Screening crystals of space group P-3m1 for a chosen Fermi velocity

Goal: find, among 12 crystals of space group P-3m1, one with a Fermi velocity of 4.150 ×10⁵ m/s (±0.200 ×10⁵ m/s). Each candidate is calculated in turn with r2SCAN in VASP. Relaxation was done separately, with PBE. For all candidates the mean atomic mass is known already:

```json
[
  {"candidate": "NiPtSn2", "mean atomic mass (u)": 123},
  {"candidate": "VMnP2", "mean atomic mass (u)": 42},
  {"candidate": "CuPtSn2", "mean atomic mass (u)": 124},
  {"candidate": "HfWN2", "mean atomic mass (u)": 98},
  {"candidate": "VWAs2", "mean atomic mass (u)": 96},
  {"candidate": "MnCrSb2", "mean atomic mass (u)": 88},
  {"candidate": "CrAuTe2", "mean atomic mass (u)": 126},
  {"candidate": "MnCrAs2", "mean atomic mass (u)": 64},
  {"candidate": "NiAgSb2", "mean atomic mass (u)": 103},
  {"candidate": "AuPdSn2", "mean atomic mass (u)": 135},
  {"candidate": "HfVN2", "mean atomic mass (u)": 64},
  {"candidate": "CoAuAs2", "mean atomic mass (u)": 101}
]
```

The choice uses a trend from earlier results for crystals of space group P-3m1: where the mean atomic mass is higher, the Fermi velocity is mostly higher too.

First candidate CuPtSn2, result 9.403 ×10⁵ m/s. Since the value is too high, the next candidate is HfVN2, whose mean atomic mass is lower (64 u). Result: 3.926 ×10⁵ m/s. As the value fell short of the target, VWAs2, whose mean atomic mass is higher at 96 u, was calculated next and gave 3.581 ×10⁵ m/s. VWAs2 breaks the rule of thumb and moves away from the target. The mean atomic mass isn't everything. As the value fell short of the target, CoAuAs2, whose mean atomic mass is higher at 101 u, was calculated next and gave 4.038 ×10⁵ m/s. It matches 4.150 ×10⁵ m/s, which ends the search after four runs.